### Which shear strain between [11-20] and [0001] gives Sr3ZrTi2O9 (P-3m1) the mean nearest-neighbour distance we want

I ran PBEsol in VASP 6.6.1 to find the shear strain between [11-20] and [0001] at which Sr3ZrTi2O9 (P-3m1) reaches a mean nearest-neighbour distance of 2.1145 Å. The tolerance was 0.0005 Å. The settings available to me are 0, +0.75, +1.5 and +2.25 %, and nothing in between.

I started at +1.5 %. That gives 2.1110 Å.

That lies below the target. A second run at +2.25 % was needed to find the direction. It gives 2.1080 Å.

From the last two runs, a linear estimate gives about +0.63 %. The closest available choice is +0.75 %. The result there is 2.1142 Å.

That is within the tolerance, so the search stops here.